The biaxial strain in the (0001) plane at which Al2SbAs (R3m) reaches a target in-plane stress

This section searches for the biaxial strain in the (0001) plane that brings the in-plane stress of Al2SbAs (R3m) to 0.964 GPa, within 0.200 GPa. All runs use PET-OMat-S+D3(BJ) in UPET. Only the settings -1.6, -0.8, +0.8 and +1.6 % are open to us for calculations.

The first run, at -0.8 %, gives -1.046 GPa.

The current value is too low, and more stretching needs more tensile stress. The next setting is therefore +0.8 %. It returns 0.994 GPa.

The search stops here, with two runs in total, because this value matches 0.964 GPa closely enough.